# A beginner's guide to choosing among crystals that contain magnesium by band gap

The task is to pick, from 11 crystals that contain magnesium, the one whose band gap is 2.44 eV within 0.10 eV. We work through the candidates one by one, using PBE in VASP.

The table below lists the formation energy of each candidate, taken from earlier calculations.

| candidate | formation energy (eV/atom) |
|---|---|
| MgZnSe2 (P4/mmm) | -0.81 |
| MgZnGe2O4 (Pm) | -1.53 |
| Mg6ZnS7 (R-3m) | -1.29 |
| Ba3MgZn2B3O9F3 (R3) | -2.71 |
| Mg2Cd2TeS3 (P3m1) | -0.93 |
| Mg6ZnSn (P4/mmm) | -0.08 |
| Mg10AlTl (C2) | 0.00 |
| Mg3Zn3Al3GaO12 (Cm) | -2.29 |
| Ba2MgTeO6 (Fm-3m) | -2.30 |
| Mg2Zn5CdO8 (R3m) | -1.66 |
| MgZnCdS2O (Cmc2_1) | -1.18 |

Earlier results for crystals that contain magnesium show that those with a higher formation energy mostly have a smaller band gap. We can use this to guide our choice. Our first calculation is for MgZnCdS2O, with a result of 1.14 eV. We are below the target, so we go to Mg3Zn3Al3GaO12, whose formation energy of -2.29 eV/atom is lower. This gives 2.40 eV. This lies within the tolerance, so the search ends with this crystal.